Worked exercise: from a list of 10 films that contain germanium, identify one with a surface energy of 1.9 J/m², give or take 0.1 J/m². The calculations use LDA in Quantum ESPRESSO 7.5 and are done one by one. The following table lists the mean nearest-neighbour distance of the candidates, as found in earlier calculations.

\begin{tabular}{lrrr}
\hline
candidate & crystal structure & film & mean nearest-neighbour distance (Å) \\
\hline
SiGeO4(100) & Pmn2\_1 & 5.5 Å & 1.7001 \\
Si2GeN4(010) & P2\_1/m & 4.4 Å & 1.6868 \\
LaAlGe(110) & I4\_1md & 4.5 Å & 2.6477 \\
MnCrGe2(110) & Heusler & 4.1 Å & 2.5285 \\
Pd2Pt4Ge3(010) & Amm2 & 11.6 Å & 2.4579 \\
Pd2Ge(10-10) & P-62m & 5.8 Å & 2.4648 \\
TiNiGe(100) & Pnma & 6.1 Å & 2.3235 \\
BaZrGe2(100) & Pmn2\_1 & 7.8 Å & 2.7446 \\
CaZnBeGe2(100) & P4/nmm & 8.1 Å & 2.4676 \\
Zn2GeS4(101) & I-42m & 9.3 Å & 2.2100 \\
\hline
\end{tabular}

Among films that contain germanium, a larger mean nearest-neighbour distance has mostly gone with a lower surface energy in earlier results, and this guides which candidate to try. The first candidate is Si2GeN4(010), whose surface energy comes out at 3.0 J/m². Since the value is too high, we choose Zn2GeS4(101), with a larger mean nearest-neighbour distance of 2.2100 Å, and obtain 0.5 J/m². To bring the value up, we move to SiGeO4(100), whose mean nearest-neighbour distance of 1.7001 Å is smaller. Its result is 1.5 J/m². Taking the results so far together with the rule that has guided the search, the crystal we are looking for should have a mean nearest-neighbour distance between 1.6868 Å and 1.7001 Å. None of the candidates not yet tried falls within that range, so the search ends here. The closest result was that of SiGeO4(100), at 1.5 J/m².